We search 9 crystals of space group I-4m2 for one with a minimum optical phonon frequency of 91 cm⁻¹ to within 4 cm⁻¹, running PET-OMat-S calculations in UPET one candidate at a time. Earlier calculations give the bulk modulus of each candidate, listed below.

```
candidate  bulk modulus (GPa)
YCoIrSi2               158.13
Si6SnC7                191.66
CdCu2O3                102.24
NbSi2C3                190.97
GdCoAgB2               144.61
AlB2Sb2P                85.49
Zn2HgS3                 60.81
AlGa2PN2               127.81
CaCoNiSn2               66.35
```

In earlier results for crystals of space group I-4m2, bulk modulus and minimum optical phonon frequency mostly rise together: a higher bulk modulus tends to mean a higher minimum optical phonon frequency.

The search begins with AlGa2PN2, which gives 115 cm⁻¹.

With the result above the target, the next choice is AlB2Sb2P, which has a lower bulk modulus of 85.49 GPa. Its result is 72 cm⁻¹.

The last two results, joined by a straight line, call for a bulk modulus of about 104.19 GPa. We take CdCu2O3, the nearest remaining match at 102.24 GPa, and get 89 cm⁻¹.

That meets the target of 91 cm⁻¹, and this crystal is the one we were after.